The aim was to find the pressure at which the electron mean free path at 300 K of Ta2C (CdI2 type) reached 18.85 nm, within 0.08 nm. This was answered with PBEsol calculations in the unnamed plane-wave code. Only the settings 0, 3, 6 and 9 GPa were available for the runs.

The search began at 3 GPa, which gave 18.34 nm.

The result fell short of the target, but a single run gave no direction. A second run at 0 GPa gave 17.77 nm.

The last two runs, joined by a straight line, met the target near 5.7 GPa. The next run used 6 GPa, as near as was available, and gave 18.88 nm.

This was within the tolerance, and the search ended after three runs.